**Finding the strain along [100] under uniaxial stress at which LaGa2Ag3O6 (C2/m) reaches a target volume per atom**

Target: a volume per atom of 14.02 Å³ for LaGa2Ag3O6 (C2/m), with a tolerance of 0.01 Å³. We vary the strain along [100] under uniaxial stress and calculate each case with r2SCAN in the unnamed plane-wave code. The available runs are at -2, -1, 0, +1 and +2 % only.

The first run, at 0 %, gives 13.96 Å³. So far the result is too low. The physics helps here: stretching a crystal usually gives it more volume. Following that, we run +1 % and obtain 14.03 Å³.

The search ends at +1 % with 14.03 Å³, after two runs. If we interpolate, the exact value 14.02 Å³ falls at roughly +0.86 %.